Which of 13 crystals of four elements has a minimum direct gap of 0.88 eV, within 0.10 eV? The minimum direct gap is calculated with PBEsol in Quantum ESPRESSO, one candidate at a time. Earlier calculations provide the formation energy for every candidate, as listed in the table.

```json
[
  {"candidate": "ZrHfPb2O6", "structure": "I4/m", "formation energy (eV/atom)": -2.5619},
  {"candidate": "ScGa2InO6", "structure": "P-3m1", "formation energy (eV/atom)": -2.3010},
  {"candidate": "AlGa5As4P2", "structure": "R3", "formation energy (eV/atom)": -0.3503},
  {"candidate": "CaMgSc4Se8", "structure": "F-43m", "formation energy (eV/atom)": -1.6348},
  {"candidate": "MgZnCd2O4", "structure": "Pm", "formation energy (eV/atom)": -1.5254},
  {"candidate": "Zn2Pb3Se2S3", "structure": "R3m", "formation energy (eV/atom)": -0.4336},
  {"candidate": "NaLiV2O6", "structure": "C2/c", "formation energy (eV/atom)": -2.3788},
  {"candidate": "Mg2GaAgSe4", "structure": "I-42m", "formation energy (eV/atom)": -0.8052},
  {"candidate": "Ca2MgSO6", "structure": "Fm-3m", "formation energy (eV/atom)": -2.3077},
  {"candidate": "BaScGeF", "structure": "P4/nmm", "formation energy (eV/atom)": -1.8678},
  {"candidate": "ZrSi2GeO8", "structure": "I-42m", "formation energy (eV/atom)": -2.4037},
  {"candidate": "GaIn2Cu3O6", "structure": "P-3m1", "formation energy (eV/atom)": -1.2071},
  {"candidate": "Ba2TaBiO6", "structure": "C2/m", "formation energy (eV/atom)": -2.6130}
]
```

Since earlier results for crystals of four elements show that those with a higher formation energy mostly have a smaller minimum direct gap, the formation energy of each candidate offered a guide to where its minimum direct gap would lie. Mg2GaAgSe4 is calculated first. Its minimum direct gap is 1.33 eV. This is above the target, and Zn2Pb3Se2S3 is chosen next for its higher formation energy of −0.4336 eV/atom. It yields 1.01 eV. The result is too high. Turning to a higher formation energy, the next candidate is AlGa5As4P2 (−0.3503 eV/atom), which gives 0.82 eV. This is the crystal sought, since its result meets the target of 0.88 eV.